### Finding the biaxial strain in the (0001) plane that gives TaSiC2 (P3m1) a chosen density

Using r2SCAN in VASP 6.6.1, I searched for the biaxial strain in the (0001) plane at which TaSiC2 (P3m1) has a density of 8.041 g/cm³, with a tolerance of 0.020 g/cm³. For this part of the report, the only settings that could be modelled were -1.6, -0.8, 0, +0.8 and +1.6 %.

At 0 %, the first calculation gives 7.873 g/cm³.

It is known that stretching a crystal usually lowers its density. As the result up to this point was too low, this pointed towards -0.8 %, which gave 7.960 g/cm³.

The last two runs, joined by a straight line, point to about -1.54 %. At -1.6 %, the closest setting to that, the value is 8.049 g/cm³.

The result is within the tolerance of the target, so the search finished after three runs.